# Matching the ionisation energy to a target across films that contain zinc

Which of 11 films that contain zinc has an ionisation energy of 4.4 eV, within 0.1 eV? The ionisation energy is calculated with PBE in GPAW, one candidate at a time. The candidates and their band gaps, as obtained in earlier calculations:

```
candidate       crystal structure    film  band gap (eV)
ZnCd2SeS2(010)               Imm2   4.1 Å          1.838
Zn3Se2S(10-10)             P6_3mc  10.3 Å          1.723
ZnHgSeS(11-20)               P3m1   4.1 Å          2.057
ZnHgSe2(11-20)                R3m   8.5 Å          1.066
Zn3Te2S(100)                I-4m2   6.3 Å          1.381
Zn2BeTeS2(010)               Imm2   3.9 Å          1.862
MgZnO2(100)                  Ama2   4.9 Å          1.849
SrZnPF(100)                P4/nmm   6.1 Å          0.762
ZnSnBi2(11-20)                R3m   4.7 Å          0.369
MgZnF4(100)                  Cmmm  13.4 Å          4.325
Mg3ZnO4(010)                 C2/m   6.0 Å          1.504
```

Guide for the choice: in earlier results for films that contain zinc, the ionisation energy was mostly higher where the band gap was larger. We start with MgZnO2(100) and obtain 5.4 eV. Since that is too high, ZnHgSe2(11-20), with a smaller band gap of 1.066 eV, is next. Result: 5.6 eV. ZnHgSe2(11-20) breaks the rule of thumb: its result lies further from the target, so more than the band gap plays a part. Since that is too high, ZnSnBi2(11-20), with a smaller band gap of 0.369 eV, is next. Result: 4.4 eV. This crystal is the one sought, and the search ends here.